The pressure at which WMoO6 (P4/mmm) attains a lattice parameter c of 3.810 Å, within 0.002 Å, is sought through calculations with PBE in VASP. The computed data cover only the settings 0, 3, 6 and 9 GPa.

The first run, at 0 GPa, gives 3.827 Å. The value so far is too high. Since pressure usually shortens the lattice parameters, the next run uses 6 GPa, which gives 3.794 Å. A straight line through the last two runs reaches the target at about 3.1 GPa, and the nearest available setting, 3 GPa, gives 3.810 Å. As this lies within the tolerance, no further runs are needed. The search took three runs.